Setting pressure so that Zn3CdSe2S2 (P3m1) has the wanted lattice parameter a

PET-OMAD-S calculations in UPET 0.3.1 are used to find the pressure at which Zn3CdSe2S2 (P3m1) has a lattice parameter a of 3.828 Å, to within 0.007 Å. The available settings are 0, 2, 4, 6 and 8 GPa, and no runs can be made at other values.

Run 1 at 0 GPa yields 3.944 Å.

The last result is too high, and pressure usually shortens the lattice parameters. The next run therefore uses 4 GPa and gives 3.866 Å.

Drawing a straight line through the last two results gives about 5.9 GPa. 6 GPa is the nearest setting and yields 3.832 Å.

That lies close enough to the target of 3.828 Å, and the search stops here after three runs.